The task is to bring the uniaxial stress of CrPtO2 (C2/m) to -10.6 GPa, within 1.0 GPa, by changing the strain along [001] under uniaxial stress. Each run is a PBE calculation in VASP. The choice is limited to -3, -1.5, +1.5 and +3 %. A run at a setting in between is not possible.

We start at +3 %. The result is 10.9 GPa.

With the value too high, and knowing that more stretching needs more tensile stress, we choose -1.5 %. This run gives -5.6 GPa.

By a straight line through the last two runs, the target lies near -2.9 %. The nearest setting is -3 %. It yields -10.8 GPa.

This meets the target. The search is over after three runs.